### Finding the biaxial strain in the (0001) plane that sets the minimum direct gap of MgS (P3m1)

Worked exercise: using PBE in the unnamed code, determine the biaxial strain in the (0001) plane for which the minimum direct gap of MgS (P3m1) equals 3.11 eV to within 0.01 eV. Runs are available at -1, 0, +1 and +2 % only, so the answer must be sought among these settings.

Starting at −1 %, the result is 3.40 eV. The opening run, at an extreme setting, gave too high a value. That leaves settings on a single side. Next is 0 %, with a result of 3.37 eV. We moved in the right direction but fell short, and the next run is therefore at +1 %. It yields 3.24 eV. A linear estimate from the last two runs puts the target at roughly +2.0 %. The nearest setting we can use is +2 %, and there the result is 3.11 eV. That result is close enough to the target of 3.11 eV, and the search ends after four runs.